**The density of states near the Fermi level of crystals of space group P4/nmm that contain tin and the search for a target value**

This section identifies which of 11 crystals of space group P4/nmm that contain tin has a density of states near the Fermi level of 0.705 states/eV per atom, within 0.030 states/eV per atom. We calculated candidates one by one with PBEsol in the unnamed plane-wave code.

Earlier calculations provide the mean nearest-neighbour distance for all candidates. The table lists them.

<table>
<tr><th>candidate</th><th>mean nearest-neighbour distance (Å)</th></tr>
<tr><td>CaCu2Sn2</td><td>2.71</td></tr>
<tr><td>NaSnP</td><td>2.77</td></tr>
<tr><td>ThCu2Sn2</td><td>2.69</td></tr>
<tr><td>YTiSn</td><td>2.94</td></tr>
<tr><td>SiSnS</td><td>2.63</td></tr>
<tr><td>NaSiSn</td><td>2.85</td></tr>
<tr><td>ScHfSn</td><td>2.97</td></tr>
<tr><td>ThCo2Sn2</td><td>2.62</td></tr>
<tr><td>YPt2SnP</td><td>2.63</td></tr>
<tr><td>MgSnP</td><td>2.54</td></tr>
<tr><td>SrSnP</td><td>2.64</td></tr>
</table>

The choice of candidates followed a trend from earlier results for crystals of space group P4/nmm that contain tin. In these, the mean nearest-neighbour distance and the density of states near the Fermi level mostly rise together.

1. For SrSnP, the first candidate, the density of states near the Fermi level is 0.266 states/eV per atom.
2. The result falls short of the target. NaSiSn, with its larger mean nearest-neighbour distance of 2.85 Å, gives 0.300 states/eV per atom.
3. To raise the result, we chose ScHfSn, whose mean nearest-neighbour distance is larger (2.97 Å). This gives 0.685 states/eV per atom.

Its value matches 0.705 states/eV per atom within the tolerance, so this crystal is the one we looked for.